### Crystals of space group Cmcm: selection by maximum zone-centre phonon frequency without LO shift

Which of 10 crystals of space group Cmcm has a maximum zone-centre phonon frequency without LO shift of 1225.62 cm⁻¹, within 30.00 cm⁻¹? To answer this, the maximum zone-centre phonon frequency without LO shift is calculated for one candidate at a time with PET-OMAD-S in UPET 0.3.1. Known values of the mean atomic mass for all candidates appear in the table below.

<table>
<tr><th>candidate</th><th>mean atomic mass (u)</th></tr>
<tr><td>Ag2SiO3</td><td>48.64</td></tr>
<tr><td>VPb3N3</td><td>102.08</td></tr>
<tr><td>VGaO4</td><td>30.78</td></tr>
<tr><td>ZrSi2</td><td>49.13</td></tr>
<tr><td>HfPt</td><td>186.79</td></tr>
<tr><td>VAlO4</td><td>23.65</td></tr>
<tr><td>MgSO4</td><td>20.06</td></tr>
<tr><td>NbGe2</td><td>79.39</td></tr>
<tr><td>K2AgP</td><td>54.26</td></tr>
<tr><td>VInO4</td><td>38.29</td></tr>
</table>

Previous results show a trend within crystals of space group Cmcm: a higher mean atomic mass mostly goes with a lower maximum zone-centre phonon frequency without LO shift. The search uses this to choose.

For the first candidate, VPb3N3, the maximum zone-centre phonon frequency without LO shift comes out as 708.09 cm⁻¹.

This is too low, so a crystal with a lower mean atomic mass comes next: VInO4, whose mean atomic mass is 38.29 u. It gives 922.08 cm⁻¹.

The value is below the target. Moving to a lower mean atomic mass, the search turns to MgSO4 (20.06 u), which gives 1243.13 cm⁻¹.

This crystal is therefore the one sought, and the search ends.